At which biaxial strain in its plane does the electron affinity of WMoTe4 (single layer) come to 3.845 eV, within 0.030 eV? The following runs with PBE+rVV10L in VASP settle this. We did not relax the structures with the same method: that step was done with PBEsol. The available settings are -1.2, 0, +1.2 and +2.4 %. Calculations at any other setting cannot be requested.

The first run, at +2.4 %, gives 3.936 eV.

The first run used the setting at one end of the available range, and its result was too high. That leaves only the settings on one side, so the workflow moves on to +1.2 %, which gives 3.781 eV.

At this point the search has run out of settings to try. The results for +1.2 % and +2.4 %, which sit next to each other, lie on either side of 3.845 eV, but both fall outside the tolerance. We report +1.2 % as the closest, with 3.781 eV, and note that linear interpolation would place the target near +1.7 %.